Finding the biaxial strain in the (0001) plane that gives TiTaSnS6 (P3m1) a target density

The task is to find the biaxial strain in the (0001) plane at which TiTaSnS6 (P3m1) has a density of 4.987 g/cm³, to within 0.010 g/cm³. The density is calculated with PBE+D3(BJ) in GPAW. We are restricted to runs at -1, 0, +1 and +2 %.

Starting at 0 %, we obtain 5.059 g/cm³. It is known that stretching a crystal usually lowers its density. Since the value so far is too high, this points the search toward +1 %, and that setting gives 4.985 g/cm³. This meets the target of 4.987 g/cm³ within the tolerance, and the search ends.